Screening crystals of four elements for a target mean nearest-neighbour distance

There are 11 crystals of four elements. We need one with a mean nearest-neighbour distance of 2.43 Å within 0.03 Å. Each candidate is run separately with PBEsol in ABINIT 10.8.3.

The mean atomic mass of each candidate is already known:

| candidate | structure | mean atomic mass (u) |
|---|---|---|
| InAgAu2Sn | P-6m2 | 147.1 |
| KNa2ScF6 | Fm-3m | 24.4 |
| HfGeSn2O8 | P2/m | 51.4 |
| Sr2ZrHfO6 | I4/m | 54.1 |
| AlGaIn2P4 | P-4m2 | 56.3 |
| LuY3Ni4Sb4 | P-43m | 97.0 |
| VMoSi2C4 | P3m1 | 31.4 |
| Zr2HfGeO8 | P2/m | 46.8 |
| InCuAgPd | F-43m | 98.2 |
| AlGaIn2N4 | P3m1 | 47.8 |
| ScAl2InN4 | R3m | 33.7 |

Earlier results on crystals of four elements are used here. In that group, the mean nearest-neighbour distance is mostly larger where the mean atomic mass is higher.

1. We start with KNa2ScF6. Result: 2.27 Å.
2. Too low. Next is a crystal with a higher mean atomic mass: AlGaIn2N4, at 47.8 u. It gives 1.97 Å.
3. The result for AlGaIn2N4 moved away from the target, against the rule of thumb. The mean atomic mass does not decide alone. The search continues. Since the result is below the target, the next candidate was InCuAgPd, with a higher mean atomic mass of 98.2 u. This gave 2.73 Å.
4. Above target. Next candidate: AlGaIn2P4, whose mean atomic mass is lower at 56.3 u. Result: 2.42 Å.

This is the crystal in question, and the search is done.